The question was at which biaxial strain in the (100) plane the minimum direct gap of MgWO4 (P2/c) reaches 3.747 eV, to within 0.007 eV. I've tried to answer it with r2SCAN calculations in VASP. The set-up only allows runs at -0.8, 0, +0.8 and +1.6 %, so I can't check any intermediate values.

At 0 %, the starting point, the result was 3.705 eV. Too low, then, though from one point there's no telling which way to go. I therefore did a second run at +0.8 %, which came out at 3.660 eV. Going by a straight line through the two most recent runs, the target should lie near -0.75 %. I used the nearest available setting, -0.8 %, which gave 3.745 eV. That falls within the tolerance, so no further runs were needed.